This memo records a search among 8 crystals of space group Pm-3m for a Fermi velocity of 13.53 ×10⁵ m/s within 0.10 ×10⁵ m/s, calculating one candidate at a time with LDA in SIESTA. Volume per atom for each candidate, from earlier calculations:

```
candidate  volume per atom (Å³)
Si                       15.712
As                       19.858
Te                       31.668
Ge                       19.100
Se                       22.302
S                        16.450
Bi                       33.146
Sb                       28.995
```

Among crystals of space group Pm-3m, volume per atom and Fermi velocity mostly rise together in earlier results: a larger volume per atom goes with a higher Fermi velocity. The search uses this.

Sb is calculated first. Its Fermi velocity is 16.10 ×10⁵ m/s.

Since the value exceeds the target, S is chosen next for its smaller volume per atom of 16.450 Å³. Result: 15.07 ×10⁵ m/s.

To bring the value down, a crystal with a smaller volume per atom is taken: Si, at 15.712 Å³. Its result is 13.15 ×10⁵ m/s.

Search closed without a match. The results so far and the search rule place the wanted crystal at a volume per atom between 15.712 Å³ and 16.450 Å³. None of the untried candidates falls in that interval. Closest result: Si, at 13.15 ×10⁵ m/s.